# Matching a desired mean nearest-neighbour distance within a set of crystals that contain yttrium

Which of 11 crystals that contain yttrium has a mean nearest-neighbour distance of 1.96 Å, within 0.04 Å? To find out, we calculate the mean nearest-neighbour distance of one candidate after another with PBEsol in VASP 6.6.1.

Known values of the mean atomic mass for the candidates are collected in this table.

| candidate | mean atomic mass (u) |
|---|---|
| YGaN2 (P-3m1) | 46.66 |
| YTaW2Mo2 (Imm2) | 138.24 |
| LaYAl6 (P-6m2) | 48.71 |
| La2YAlO6 (P4/mmm) | 48.97 |
| YSc2Ga2N5 (R3m) | 38.83 |
| Y2ScAl8InN12 (Cm) | 30.06 |
| YScTi2O6 (P-3m1) | 32.56 |
| LuY2N3 (P-3m1) | 65.80 |
| Lu2YScO6 (P4/mmm) | 57.98 |
| LuYAl2O6 (I-42m) | 41.38 |
| YGaCu2O4 (P-3m1) | 43.71 |

In earlier results for crystals that contain yttrium, crystals with a higher mean atomic mass were mostly found to have a larger mean nearest-neighbour distance. This is taken into account when selecting the next candidate.

The search begins with LaYAl6. Its calculated mean nearest-neighbour distance is 2.85 Å. To bring the value down, we go to a lower mean atomic mass. The candidate Y2ScAl8InN12, at 30.06 u, gives 1.94 Å. The search is complete after two runs, with this crystal as the result.